For Ba3ZrTi2O9 (Cmmm), which strain along [100] under uniaxial stress gives a density of 6.053 g/cm³? A result within 0.010 g/cm³ counts. We find out with rigid-ion Morse in LAMMPS. Only a fixed set of settings can be run: -3, -1.5, 0, +1.5 and +3 %.

First run: at 0 %, we get 6.107 g/cm³. With the value too high, we look to what we know: stretching a crystal usually lowers its density. This points to +3 %, which gives 6.010 g/cm³.

From the last two runs, a linear estimate puts the target at about +1.7 %. We take +1.5 %, the closest available. It gives 6.059 g/cm³. This is close enough to the target of 6.053 g/cm³, and we stop after three runs.